## AgCl (rock salt): matching a target mean nearest-neighbour distance by adjusting the pressure

Using GPAW with r2SCAN, we search for the pressure at which AgCl (rock salt) has a mean nearest-neighbour distance of 2.7545 Å, to within 0.0020 Å. Runs can be done at 0, 0.5, 1, 1.5 and 2 GPa, but not at any setting in between or beyond.

At 0 GPa, the first result is 2.7723 Å.

The value we have is too high, and we know that pressure usually brings the atoms closer together. That points us to 1 GPa. This run gives 2.7553 Å. This result is close enough, so no further runs are needed.